Matching a required formation energy within crystals that contain gallium

For 13 crystals that contain gallium, the formation energy is computed one by one with PBEsol using Quantum ESPRESSO 7.5, until a value of -0.38 eV/atom within 0.05 eV/atom is found. For each candidate, the volume per atom from earlier calculations is given in the table below.

```
candidate     structure  volume per atom (Å³)
TaGaRu2         Heusler                14.344
Ga2InAg3C3        P-62m                15.792
Ga2InSbAs2         Imm2                26.241
GaInBN3            Imm2                10.407
Hf2GaSi          Pmn2_1                17.421
Al3Ga4BAs4N4       P3m1                15.545
Ga3InSb4          P-43m                29.937
GaAlN2           Pmc2_1                10.920
Zn3AlGaN4            Cc                14.148
VGaO2              R-3m                10.752
Ga6AsP5              Cm                20.477
GaInBP3            P3m1                18.751
Ti2GaN         P6_3/mmc                12.647
```

Among crystals that contain gallium, those with a larger volume per atom have mostly been found to have a higher formation energy as well. The choice is guided accordingly.

The first crystal calculated is VGaO2, with a formation energy of -1.82 eV/atom.

The value falls short of the target. Next, Ga6AsP5 is chosen for its larger volume per atom (20.477 Å³), and -0.39 eV/atom is obtained.

This crystal is accordingly taken as the one that was looked for, and no further crystals are examined.